## Setting the mean nearest-neighbour distance of In2Pt (antifluorite) by adjusting the biaxial strain in the (001) plane

Using GPAW at the PBE level, I search for the biaxial strain in the (001) plane that brings the mean nearest-neighbour distance of In2Pt (antifluorite) to 2.805 Å, with a tolerance of 0.002 Å. Calculations were feasible at -2, -1, 0, +1 and +2 % and at no other setting.

The initial run at +2 % gives a value of 2.817 Å. At this point my result was too high. It is known that stretching a crystal usually moves its atoms apart, so the next setting I chose was +1 %, and it yielded 2.808 Å. I continue in the same direction to 0 %, as the previous step was too short. It gives 2.800 Å. The search ended without a match. Between the adjacent settings 0 % and +1 %, the result passes through 2.805 Å, but neither run falls within the tolerance. Of the two, +1 % comes closest with 2.808 Å. Interpolating linearly, I estimate that the target corresponds to about +0.6 %.

The table below lists all runs described above, in the order in which I performed them.

```json
[
  {"strain (%)": 2, "mean nearest-neighbour distance (Å)": 2.817},
  {"strain (%)": 1, "mean nearest-neighbour distance (Å)": 2.808},
  {"strain (%)": 0, "mean nearest-neighbour distance (Å)": 2.800}
]
```